## Matching a target mean nearest-neighbour distance within crystals with the Heusler structure

The aim is to find, among 9 crystals with the Heusler structure, a crystal with a mean nearest-neighbour distance of 2.324 Å, to within 0.020 Å. Each candidate is calculated in turn with r2SCAN+rVV10 in the unnamed code.

Below, I list the known mean atomic mass of every candidate.

```
candidate  mean atomic mass (u)
TiFe2Si                    46.9
NiCu2Sb                    76.9
TmInAg2                   124.9
Li2TmIn                    74.4
AgPd2Sn                   109.9
AlFeCo2                    50.2
LiCo2Si                    38.2
MnRh2Sn                    94.9
TiMnRh2                    77.2
```

Guide for the choice: in earlier results for crystals with the Heusler structure, crystals with a higher mean atomic mass have mostly had a larger mean nearest-neighbour distance.

The search begins with TmInAg2, with a mean nearest-neighbour distance of 2.989 Å.

The result is above the target. Next is LiCo2Si, whose mean atomic mass is lower at 38.2 u. It gives 2.337 Å.

The result is close enough to 2.324 Å. I take this crystal as the answer.